Search among 9 crystals that contain molybdenum for a Debye temperature of 654 K, tolerance 10 K. Each candidate run separately with PBEsol in the unnamed code.

Earlier calculations give the volume per atom of each candidate. They are listed below.

| candidate | volume per atom (Å³) |
|---|---|
| PtRhMo2 (Pmm2) | 14.548 |
| Rh5Mo (P-62m) | 13.716 |
| Zr2TiMoN4 (P3m1) | 10.907 |
| TiTaMo2 (Cmm2) | 16.020 |
| Nb2Mo (P-3m1) | 16.648 |
| NbVMo2 (F-43m) | 15.195 |
| MoSiC2 (R3m) | 11.471 |
| Ta3Mo3CN5 (P2) | 10.322 |
| VMoGe4 (Cmmm) | 14.578 |

Earlier results on crystals that contain molybdenum: as the volume per atom rises, the Debye temperature mostly falls. A larger volume per atom usually means a lower Debye temperature. This guides which candidate to try.

Began with VMoGe4, which gives 529 K. Too low a result points to a smaller volume per atom, and MoSiC2, at 11.471 Å³, is calculated next, yielding 635 K. Linear estimate for volume per atom: 10.914 Å³. Zr2TiMoN4 is closest among those left, with 10.907 Å³. Value 660 K. This is the crystal we were looking for. The search ends.